The search is for one of 10 crystals with the Heusler structure with a minimum optical phonon frequency of 181.6 cm⁻¹, give or take 4.0 cm⁻¹. Each candidate is calculated in turn with SevenNet-0 in SevenNet. The mean nearest-neighbour distance of every candidate is known from previous calculations. Here they are:

```
candidate  mean nearest-neighbour distance (Å)
LiSc2Ir                                   2.84
NbAlFe2                                   2.57
Al2CoIr                                   2.56
MgFeCo2                                   2.53
LiSc2Rh                                   2.85
LiSc2Co                                   2.80
Al2CoPt                                   2.57
MnRh2Ge                                   2.64
RbTl2Bi                                   3.58
NaTl2Bi                                   3.45
```

Past results for crystals with the Heusler structure point the way, since a larger mean nearest-neighbour distance in these crystals has mostly come with a lower minimum optical phonon frequency. First up is LiSc2Ir, and its minimum optical phonon frequency is 73.4 cm⁻¹. The result is below the target, so we turn to a crystal with a smaller mean nearest-neighbour distance, namely MgFeCo2 (2.53 Å), which gives 180.9 cm⁻¹. That settles it: this crystal is the one we were after.